Task: find the strain along [0001] under uniaxial stress at which the band gap of SrCaTeS (R3m) reaches 1.55 eV, within 0.01 eV. Each run calculates the band gap with PBE in GPAW. Calculations can be run at -2, -1, 0, +1 and +2 % and at no other settings.

A first run at 0 % yields 1.58 eV. The result lies above the target, and a single run gives no direction. The run at +2 % gives 1.51 eV. The last two runs give a linear estimate of about +0.9 %, so the next run is at +1 %, the nearest available setting. It gives 1.55 eV. This meets the target 1.55 eV within the tolerance. The search ends here, after three runs.